# Choosing the pressure for a desired shear modulus in ZrB2 (P6/mmm)

The aim of this search is to find the pressure at which the shear modulus of ZrB2 (P6/mmm) reaches 266.2 GPa, within 1.0 GPa. The question is answered with PBEsol calculations in VASP. Runs can be carried out only at 0, 2.5, 5, 7.5 and 10 GPa, so the answer has to be found among these settings.

Starting at 0 GPa, the calculation returns 242.8 GPa. With the first run at an extreme setting and its value too low, all remaining choices lay on one side. Of these, 5 GPa was taken next. Its result was 254.5 GPa.

By a linear estimate from the two most recent runs, the target lies at about 10.0 GPa. The calculation at the nearest available setting, 10 GPa, gives 265.8 GPa. With this result the target of 266.2 GPa is met within the tolerance, and the search ends.